At what pressure does the elastic constant C33 of NaYS2 (R-3m) come to 70.92 GPa, to within 0.50 GPa? I looked for it with PBEsol, run in Quantum ESPRESSO 7.5. The runs are limited to 0, 0.5, 1 and 2 GPa.

I started at 0 GPa. That gives 68.69 GPa. My first run sat at the very end of the available settings. Its value came out too low. So the search can only move in one direction. I ran 0.5 GPa next. The result is 71.13 GPa. That is close enough to the target of 70.92 GPa, and I stopped there.